Using PBE+D3(BJ) in VASP, I searched for the pressure at which TaSbAs2Cl2 (P3m1) has a density of 6.86 g/cm³, with a tolerance of 0.05 g/cm³. It should be said that runs could only be carried out at 0, 2, 4 and 8 GPa, and no intermediate settings were considered.

The first run, at 0 GPa, gives 6.42 g/cm³. It is known that pressure raises the density. As the result up to this point was too low, this pointed towards 2 GPa, which gave 6.75 g/cm³. The last step went the right way but not far enough, so the next run was further on, at 4 GPa. It gives 7.00 g/cm³. No setting gave a result within the tolerance. The target of 6.86 g/cm³ lies between the results for 2 GPa and 4 GPa, which are neighbouring settings, but neither is close enough. The nearer of the two is 2 GPa, with 6.75 g/cm³, and a straight line between the two results reaches the target at about 2.9 GPa.